Calculations with LDA, run in SIESTA 5.4.2, are used to find the biaxial strain in its plane at which NbWS4 (single layer) has a work function of 6.109 eV to within 0.005 eV. Runs can be performed only at 0, +1, +2 and +4 %.

Starting at 0 % gives 6.085 eV. The search began at one end of the range, where the value came out too low. Moving to the only side left, +1 % gives 6.108 eV. That meets the target of 6.109 eV within the tolerance, and the search stops after two runs.